**Finding the biaxial strain in the (010) plane at which HfO2 (Pca2_1) reaches a target volume per atom**

Find the biaxial strain in the (010) plane at which HfO2 (Pca2_1) has a volume per atom of 10.994 Å³, within 0.020 Å³. The runs use PBEsol in VASP. Only the settings 0, +0.8, +1.6 and +2.4 % can be used for runs.

At 0 %, the first run gives 10.885 Å³. The value is too low. We know that stretching a crystal usually gives it more volume, so +1.6 % is the setting to try, and it yields 11.110 Å³. A straight line through the last two runs reaches the target at about +0.78 %. The nearest available setting is +0.8 %, which gives 10.996 Å³. This is within the tolerance, and the search stops here, after three runs.

The runs are listed below in the order in which they were made.

| strain (%) | volume per atom (Å³) |
|---|---|
| 0 | 10.885 |
| 1.6 | 11.110 |
| 0.8 | 10.996 |